Calculations with HSE06@PBE in GPAW 26.7.0 are used to determine the biaxial strain in the (001) plane at which SiO2 (C2/c) attains a minimum direct gap of 7.609 eV, to within 0.010 eV. It should be said that the structures were not relaxed in these calculations but had been relaxed beforehand with r2SCAN. The calculations, however, can be carried out only at the settings 0, +0.75, +1.5 and +2.25 %, and the answer must therefore be sought among these values.

At 0 %, the starting point, the result is 7.893 eV. The search began at an end of the available settings, where the result proved too high. With every remaining option on the opposite side, the natural next step was +1.5 %, and it produced 7.707 eV. A straight line through the last two runs reaches the target at about +2.29 %. The nearest available setting is +2.25 %, which gives 7.607 eV. This meets the target 7.609 eV within the tolerance, which concludes the search after three runs.